## Targeting a specified mean nearest-neighbour distance in ZnCdO2 (P3m1) through control of biaxial strain in the (0001) plane

This search seeks the biaxial strain in the (0001) plane for which ZnCdO2 (P3m1) has a mean nearest-neighbour distance of 2.0520 Å, with a tolerance of 0.0008 Å. Each run is a PBE calculation performed in GPAW. Calculations are available only at the following settings: -2.25, -1.5, -0.75 and 0 %.

The search begins at 0 %, where the result is 2.0574 Å.

The result up to this point is too high. Given that stretching a crystal usually moves its atoms apart, the setting -1.5 % is examined next. It gives 2.0498 Å.

A linear estimate from the last two runs places the target near -1.07 %. The closest setting available is -0.75 %, which yields 2.0537 Å.

The settings -1.5 % and -0.75 % are neighbours, and the target of 2.0520 Å lies between their results, but neither result is within the tolerance. The closer of the two is -0.75 %, with 2.0537 Å. A linear interpolation between them reaches the target at about -1.08 %.